### Dependence of the volume per atom of TaAlO4 (P-4m2) on pressure

Calculations with PET-OMat-S+D3(BJ) in UPET locate the pressure that brings the volume per atom of TaAlO4 (P-4m2) to 9.303 Å³, within 0.030 Å³. Values exist only at 0, 4, 8, 12 and 16 GPa, with no intermediate settings.

Initially, at 0 GPa, the value is 9.927 Å³. It is known that pressure lowers the volume per atom. As the value obtained so far is too high, 4 GPa is chosen next and yields 9.726 Å³. A straight line through the last two runs reaches the target at about 12.4 GPa, and the nearest available setting, 12 GPa, gives 9.389 Å³. A further step, to 16 GPa, yields 9.244 Å³. Between the neighbouring settings 12 GPa and 16 GPa, the result passes 9.303 Å³, but neither setting comes within the tolerance. 16 GPa comes closest, with 9.244 Å³. A linear estimate puts the target at about 14.4 GPa.